In this example we had 11 crystals of space group P-3m1 and wanted to find one with a maximum zone-centre phonon frequency without LO shift of 211.65 cm⁻¹, within 20.00 cm⁻¹. We calculated the maximum zone-centre phonon frequency without LO shift with PET-OMat-S in UPET, one candidate at a time. Before starting, we collected the mean nearest-neighbour distance of every candidate from earlier calculations, as shown in the following table.

| candidate | mean nearest-neighbour distance (Å) |
|---|---|
| Cr2TeSe | 2.758 |
| ZnNiSb2 | 2.621 |
| SrAg2S2 | 2.734 |
| NiPd5 | 2.676 |
| Hf2TiC3 | 2.263 |
| Hf4Mo2BN | 2.457 |
| Ta4V6SiSn | 2.612 |
| Ti4Sn2CN | 2.331 |
| SrMg2N2 | 2.296 |
| Co6Cu | 2.455 |
| Al3Ru2 | 2.515 |

Among crystals of space group P-3m1, a larger mean nearest-neighbour distance had mostly gone together with a lower maximum zone-centre phonon frequency without LO shift in earlier results. This pattern helped us decide which candidate to try.

We started with SrAg2S2. Its maximum zone-centre phonon frequency without LO shift was 243.07 cm⁻¹. The last value was too high, so we looked for a larger mean nearest-neighbour distance. With 2.758 Å, Cr2TeSe fit, and it gave 220.79 cm⁻¹. This was the crystal we had been looking for, so the search stopped here.